We are given 9 crystals that contain bismuth and need one with a density of 8.058 g/cm³, to within 0.070 g/cm³. Candidates are calculated one by one using PBE+D3(BJ) in VASP 6.6.1.

We start from the mean atomic mass, which is known for all candidates:

| candidate | structure | mean atomic mass (u) |
|---|---|---|
| AgBiNF | P3m1 | 87.5 |
| BiSbAs2Cl2 | P-6m2 | 91.9 |
| BiSbSe2Br2 | P2_1/m | 108.1 |
| ScBiS2O | P4/nmm | 66.8 |
| Bi5SbTe5Se4 | P3m1 | 141.4 |
| Y2Bi2AsCl | P3m1 | 117.7 |
| BiSbS2 | P3m1 | 98.7 |
| Bi4Te3 | C2/m | 174.1 |
| Bi2Te2Se | Cm | 150.4 |

Among crystals that contain bismuth, earlier results show that the density is mostly higher where the mean atomic mass is higher. This rule guides the search.

To start, we take Bi5SbTe5Se4, which gives 7.639 g/cm³. To bring the value up, the next candidate has a higher mean atomic mass: Bi2Te2Se (150.4 u). It returns 8.102 g/cm³. With this crystal the search ends after two runs.